Determination of the share of Cu replaced by Ag at which CuI (zinc blende) attains a specified shear modulus

A value of the share of Cu replaced by Ag is sought for which CuI (zinc blende) has a shear modulus of 6.7 GPa, within 0.5 GPa. The shear modulus is calculated with PBEsol using VASP. Only the settings 0, 25, 50, 75 and 100 % can be used for runs.

At 75 %, a value of 8.1 GPa is obtained. The value is above the target, and the direction of change is not yet known, so 100 % is tried next. It gives 6.4 GPa. The result agrees with the target, 6.7 GPa, to within the tolerance. The search is therefore stopped.